Which of 10 crystals of space group Cm that contain arsenic has an estimated Vickers hardness of 4.42 GPa, within 0.07 GPa? The estimated Vickers hardness is calculated with MACE-MPA-0 in MACE 0.3.16, one candidate at a time. Earlier calculations provide the volume per atom for each candidate, as listed in the table.

| candidate | volume per atom (Å³) |
|---|---|
| In3AsP2 | 27.599 |
| AlGa3In2As3P3 | 24.036 |
| AlGa3In2AsP5 | 23.151 |
| In3SbAs2 | 31.833 |
| GaInAs2 | 26.823 |
| AlB5As2P4 | 13.537 |
| Al5GaAs5P | 22.933 |
| AlGa4Sb2As3 | 25.908 |
| AlGa2In2As5 | 25.905 |
| Al2InAs3 | 25.315 |

In earlier results for crystals of space group Cm that contain arsenic, the volume per atom and the estimated Vickers hardness mostly move in opposite directions. A larger volume per atom thus points to a lower estimated Vickers hardness. This guides the choice. The search begins with In3SbAs2, which gives an estimated Vickers hardness of 2.74 GPa. The result is too low. We turn to a smaller volume per atom and choose In3AsP2 (27.599 Å³). It yields 3.98 GPa. From the last two results, a linear estimate gives a volume per atom of about 26.097 Å³. Among the remaining crystals, AlGa4Sb2As3 is nearest, at 25.908 Å³. The calculation gives 4.30 GPa. A linear estimate from the last two results points to a volume per atom near 25.274 Å³. The closest remaining candidate is Al2InAs3 (25.315 Å³). Its result is 4.43 GPa. This is the crystal that was looked for. The search took four runs.